## Matching a set mean nearest-neighbour distance among crystals that contain tin

Goal: find which of 16 crystals that contain tin has a mean nearest-neighbour distance of 2.410 Å, within 0.040 Å. The mean nearest-neighbour distance is calculated for one candidate at a time with r2SCAN in VASP. Candidates with their known mean atomic mass:

| candidate | structure | mean atomic mass (u) |
|---|---|---|
| BaSrSn2S6 | Imm2 | 65 |
| CoSn | CsCl type | 89 |
| NiSn | NiAs type | 89 |
| ZnSnS2 | P-4m2 | 62 |
| Sn5Te2S3 | I4/mmm | 94 |
| ZnSnAsP | Cc | 72 |
| FeSn | P6/mmm | 87 |
| CsSnBr3 | cubic perovskite | 98 |
| SiSn3O8 | P-4m2 | 43 |
| Ti3SnC2 | P6_3/mmc | 48 |
| Si5Sn3 | Cm | 62 |
| HfSnO4 | P4/nbm | 60 |
| TiSn | P6_3/mmc | 83 |
| In5Cu2Sn | P4mm | 102 |
| Nb2SnPb3O9 | Cm | 71 |
| HfSnO4 | Pmn2_1 | 60 |

Among crystals that contain tin, a higher mean atomic mass has mostly gone with a larger mean nearest-neighbour distance in earlier results, so that guides which candidate to try.

The first candidate is SiSn3O8. Its mean nearest-neighbour distance comes out as 1.783 Å.

To raise the result, the next crystal has a higher mean atomic mass: ZnSnAsP, at 72 u. Its calculation gives 2.436 Å.

The search ends here, with this crystal as the answer.